**Progress on adjusting biaxial strain in the (001) plane to bring the in-plane stress of Ti2Mo2Si3Ge (Pm) to a target value**

At which biaxial strain in the (001) plane does Ti2Mo2Si3Ge (Pm) reach an in-plane stress of -0.45 GPa, within 0.10 GPa? We settle this with PET-OMAD-S calculations done in UPET. The available settings are -1, -0.5, +0.5 and +1 %, and any answer must come from this list.

The search begins at -1 %, with a result of -0.99 GPa. Our current value was too low. Physics helps here: more stretching needs more tensile stress. That fixes the side of the next setting, -0.5 %, and the run there gave -0.47 GPa. That result falls inside the tolerance, and the search ends after two runs.